To find which of 11 films that contain cadmium reaches a band gap of 0.338 eV within 0.060 eV, candidates are calculated in turn with PBEsol in VASP.

Previous calculations supply the mean nearest-neighbour distance of all candidates, as shown in the table below.

```
candidate         crystal structure                     film  mean nearest-neighbour distance (Å)
MnCdTe2(11-20)                 P3m1                    6.8 Å                               2.6862
CdSiCS(11-20)                  P3m1                    8.3 Å                               2.0322
ZnCdTe2(110)                      –   9 Å, Te at the surface                               2.6420
MgCdSeS(11-20)                 P3m1                    6.2 Å                               2.4627
Cd2Au3(001)                    C2/m                    4.7 Å                               2.7375
Li5Cd2(110)                       –  11 Å, Cd at the surface                               2.8475
SrCd2SbP(11-20)                   –    9 Å, P at the surface                               2.7502
MgCd3(0001)                P6_3/mmc                    7.5 Å                               3.0612
CaZnCdSb2(11-20)               P3m1                    6.8 Å                               2.7775
CdHgTeS(11-20)                  R3m                    8.7 Å                               2.5572
Mg6CdAu(10-11)                    –   7 Å, Au at the surface                               2.7972
```

Among films that contain cadmium, a larger mean nearest-neighbour distance has mostly gone together with a smaller band gap in earlier results, and the search uses this as a guide.

We begin with ZnCdTe2(110), for which the calculation gives 1.609 eV. Since the last result is too high, MgCd3(0001) is chosen next for its larger mean nearest-neighbour distance of 3.0612 Å. The calculation gives 0.000 eV. Since the last result is too low, Li5Cd2(110) is chosen next for its smaller mean nearest-neighbour distance of 2.8475 Å. The calculation gives 0.000 eV. As the result falls short of the target, we turn to a crystal with a smaller mean nearest-neighbour distance, namely Cd2Au3(001) (2.7375 Å), which yields 0.000 eV. To raise the value toward the target, we move to a smaller mean nearest-neighbour distance with MnCdTe2(11-20), whose mean nearest-neighbour distance is 2.6862 Å. Its result is 0.354 eV. Its result matches the target of 0.338 eV within the tolerance, so the search stops after five runs with this crystal.